Screening films with (11-20) faces by ionisation energy

There are 9 films with (11-20) faces to choose from. We want one with an ionisation energy of 4.881 eV, give or take 0.080 eV. We calculate one candidate at a time with HSE06@PBE in GPAW 26.7.0. Before these calculations, the structures had been relaxed with a different method, PBE.

Earlier calculations give the band gap for each candidate. They are listed in the table below.

| candidate | crystal structure | film | band gap (eV) |
|---|---|---|---|
| CsKO(11-20) | – | 8 Å, K at the surface | 1.709 |
| LiAlS2(11-20) | R3m | 9.5 Å | 3.189 |
| Ga5In10As11P4(11-20) | – | 11 Å, P at the surface | 1.170 |
| AlGaO3(11-20) | R3c | 9.9 Å | 3.787 |
| AlBN2(11-20) | – | 9 Å, N at the surface | 3.822 |
| BP(11-20) | wurtzite | 11.2 Å | 1.605 |
| SiGe(11-20) | wurtzite | 11.9 Å, H-capped | 1.735 |
| Al2CS(11-20) | P3m1 | 6.9 Å | 2.410 |
| Y2Te2O(11-20) | P-6m2 | 6.0 Å | 1.646 |

The choice was guided by earlier results for films with (11-20) faces. In that group, those with a larger band gap mostly have a higher ionisation energy. The search begins with CsKO(11-20). Its ionisation energy is 2.997 eV. The value is too low, so the next crystal needs a larger band gap. We try LiAlS2(11-20) (3.189 eV) and get 6.672 eV. The last two results give a linear estimate of about 2.468 eV for the band gap. Among those left, Al2CS(11-20) is nearest, at 2.410 eV. It gives 5.435 eV. This is too high. So we pick a crystal with a smaller band gap: SiGe(11-20), with 1.735 eV. It gives 4.850 eV. The target is met by SiGe(11-20), at 4.850 eV. In total we made four runs.